The search covers 10 crystals of four elements. The goal is a formation energy of -0.492 eV/atom, within 0.100 eV/atom. One by one, candidates get an r2SCAN calculation in VASP 6.6.1.

Past calculations have worked out the mean nearest-neighbour distance for each of these crystals. The table below collects them.

| candidate | structure | mean nearest-neighbour distance (Å) |
|---|---|---|
| Ca2ZrRuO6 | P4/mmm | 2.14 |
| CsPbICl2 | P4/mmm | 3.15 |
| Na2MgSiO4 | C222_1 | 1.84 |
| LaLuAl2O6 | I-42m | 1.99 |
| Ba2LaAu3O7 | Pmmm | 2.23 |
| AlIn2SbAs2 | P3m1 | 2.59 |
| Bi2Se2IBr | Pmn2_1 | 2.86 |
| CoNi6PtSi8 | Pm | 2.28 |
| Zn4Sn4SbP7 | P1 | 2.42 |
| GaIn5SbAs5 | P3m1 | 2.61 |

The choice follows a trend seen in earlier results for crystals of four elements. In these crystals, the formation energy mostly rises with the mean nearest-neighbour distance. A larger mean nearest-neighbour distance usually means a higher formation energy. AlIn2SbAs2 comes first. It gives -0.326 eV/atom. Too high. CoNi6PtSi8 has a smaller mean nearest-neighbour distance, namely 2.28 Å, so it comes next. It gives -0.503 eV/atom. This crystal is the one that was sought, and the search stops.